## Searching crystals that contain fluorine for a crystal of given minimum direct gap

Which of 13 crystals that contain fluorine has a minimum direct gap of 8.5 eV, within 0.3 eV? The minimum direct gap is computed one candidate at a time with PBE in Elk. All structures had been relaxed with PBEsol before these runs. For all candidates the mean atomic mass is known already:

| candidate | mean atomic mass (u) |
|---|---|
| Rb2MgF4 (I4/mmm) | 39 |
| NaBrF (I4/mmm) | 41 |
| Ca3PF3 (Pm-3m) | 30 |
| SnNF (half-Heusler) | 51 |
| AlF3 (ReO3 type) | 21 |
| CsHgF3 (cubic perovskite) | 78 |
| LiBF4 (P-43m) | 16 |
| CaF2 (Pnma) | 26 |
| LiF (rock salt) | 13 |
| NaF (rock salt) | 21 |
| KF (rock salt) | 29 |
| CsAgF2 (P4/mmm) | 70 |
| BaCaF4 (R-3m) | 42 |

For crystals that contain fluorine, previous calculations show mean atomic mass and minimum direct gap mostly moving in opposite directions: a higher mean atomic mass, a smaller minimum direct gap. The choice follows from that.

1. I started with CsAgF2. Its minimum direct gap comes out as 1.8 eV.
2. As the value fell short of the target, Ca3PF3, whose mean atomic mass is lower at 30 u, was calculated next and gave 2.3 eV.
3. Too low. A lower mean atomic mass should help, so the next candidate is LiF, with a mean atomic mass of 13 u. It gives 9.3 eV.
4. A straight line through the last two results puts the target at a mean atomic mass of about 15 u. Closest among those left is LiBF4 (16 u), which gives 9.2 eV.
5. Above the target. A higher mean atomic mass is tried with AlF3 (21 u), which gives 8.5 eV.

This crystal fits, so the search stops.